# Finding the strain along [010] under uniaxial stress that gives TaW4Mo3 (Cmmm) a chosen volume per atom

What strain along [010] under uniaxial stress gives TaW4Mo3 (Cmmm) a volume per atom of 16.237 Å³, within 0.010 Å³? r2SCAN calculations in VASP 6.6.1 provide the answer. Calculations are available only at -1, 0, +1 and +2 %.

At 0 %, the first run gives 16.092 Å³. So far the result is too low, and stretching a crystal usually gives it more volume. The search therefore continues with +2 %, giving 16.233 Å³. This meets the target of 16.237 Å³ within the tolerance after two runs.